### The biaxial strain in the (11-20) plane at which ZnS (P6_3mc) reaches a chosen volume per atom

For ZnS (P6_3mc), the aim was to find the biaxial strain in the (11-20) plane at which the volume per atom reaches 19.3 Å³, to within 0.1 Å³. The calculations were made with r2SCAN in VASP. The calculations can only be carried out at -2.4, -1.2, 0, +1.2 and +2.4 %, so the answer is limited to these settings.

The starting point was 0 %, where the result was 19.6 Å³.

With the result too high, I relied on the fact that stretching a crystal usually gives it more volume. That points towards -1.2 %, which gave 19.3 Å³.

As this is within the tolerance, no further runs were needed. The search took two runs in total.